## Finding the strain along [001] under uniaxial stress that gives ZrAl (P4/mmm) a chosen uniaxial stress

For ZrAl (P4/mmm), the aim is a uniaxial stress of 0.64 GPa, within 0.20 GPa. The strain along [001] under uniaxial stress is varied, and each setting is calculated with r2SCAN in GPAW. The accessible settings are limited to -1.6, -0.8, +0.8 and +1.6 %.

The search begins at +1.6 %, which yields 1.48 GPa.

So far the value is too high. The relevant fact is that more stretching needs more tensile stress. Accordingly, -0.8 % is tried next. Its result is -0.87 GPa.

Fitting a straight line through the last two runs suggests about +0.74 %. At +0.8 %, the nearest available setting, the value is 0.75 GPa.

With this value the target is reached within the tolerance. The search is complete.